We search 11 crystals with the rock-salt structure for one with a Fermi velocity of 4.36 ×10⁵ m/s within 0.20 ×10⁵ m/s, calculating the Fermi velocity with r2SCAN in GPAW for one candidate at a time. We use crystal structures that were previously relaxed with PBE.

The following table gives the mean atomic mass of each candidate, available before the search.

| candidate | mean atomic mass (u) |
|---|---|
| ZrAs | 83.07 |
| MnS | 43.50 |
| NiH | 29.85 |
| HgTe | 164.09 |
| FeN | 34.93 |
| LaTe | 133.25 |
| InP | 72.90 |
| HfP | 104.73 |
| LaSe | 108.94 |
| NbN | 53.46 |
| VN | 32.47 |

For crystals with the rock-salt structure, earlier results link a higher mean atomic mass to a higher Fermi velocity in most cases, which directs the search.

A first calculation for NbN gives 8.90 ×10⁵ m/s. Being above the target, this points to a crystal with a lower mean atomic mass, and NiH, at 29.85 u, yields 4.32 ×10⁵ m/s. This crystal therefore matches the target of 4.36 ×10⁵ m/s, and the search stops after two runs.